The aim is to identify the pressure for which the lattice parameter a of LaLuAl2O6 (I-42m) equals 5.26 Å to within 0.01 Å. This is addressed by calculations with Quantum ESPRESSO at the PBE level. Runs can be carried out at 0, 3, 6 and 12 GPa and at no other settings.

At 12 GPa, a value of 5.18 Å is obtained. Because pressure usually shortens the lattice parameters, and the current value is too low, the search was moved to 6 GPa. There, 5.23 Å was obtained. Assuming a linear dependence between the last two points, the target would be reached at about 2.4 GPa. At 3 GPa, the nearest setting available, 5.26 Å is obtained. The target value, 5.26 Å, is thus reached within the tolerance, and the search was stopped.